# Screening crystals that contain strontium by their longitudinal speed of sound

In this example we search among 14 crystals that contain strontium. The goal is a longitudinal speed of sound of 4.3 km/s, within 0.1 km/s. We run LDA calculations in GPAW 26.7.0, one candidate after another. Before we start, let us look at what is known. Earlier calculations provide the mean nearest-neighbour distance of each candidate. The table lists them.

```
candidate,structure,mean nearest-neighbour distance (Å)
Sr2TiSnO6,Fm-3m,2.1057
Sr2ZrPbO6,P4/mmm,2.2138
SrO,rock salt,2.5378
SrScGeH,P-6m2,2.4040
BaSrZrTiO6,F-43m,2.1365
SrCu2Se2,I4/mmm,2.6004
SrAlGeH,P3m1,2.1066
Sr2Hg,I4/mmm,3.3237
SrTiO3,cubic perovskite,2.0905
BaSrLi2P2,Imm2,2.7378
BaSrZrSnO6,F-43m,2.2025
SrCaRu4P4,Cmmm,2.4731
Sr2ZrSnO6,Fm-3m,2.1838
Ba3SrLi4P4,C2/m,2.7668
```

For crystals that contain strontium, a larger mean nearest-neighbour distance mostly goes with a lower longitudinal speed of sound. Earlier results show this. It helps us pick the next candidate. We start with BaSrZrSnO6. The calculation gives 6.9 km/s. This result is too high. So we pick a crystal with a larger mean nearest-neighbour distance. We choose BaSrLi2P2, whose mean nearest-neighbour distance is 2.7378 Å. It gives 5.1 km/s. The target is lower than this. We move to a crystal with a larger mean nearest-neighbour distance. That is Ba3SrLi4P4, at 2.7668 Å. The result is 4.9 km/s. The value lies above the target. The next candidate should have a larger mean nearest-neighbour distance. Sr2Hg has 3.3237 Å, and it gives 2.8 km/s. After four runs, the search has not found the crystal it was looking for. The search rule and the results so far both point to a mean nearest-neighbour distance between 2.7668 Å and 3.3237 Å. We checked the remaining candidates against this range. None of them falls inside it. For comparison, the closest result was 4.9 km/s, for Ba3SrLi4P4.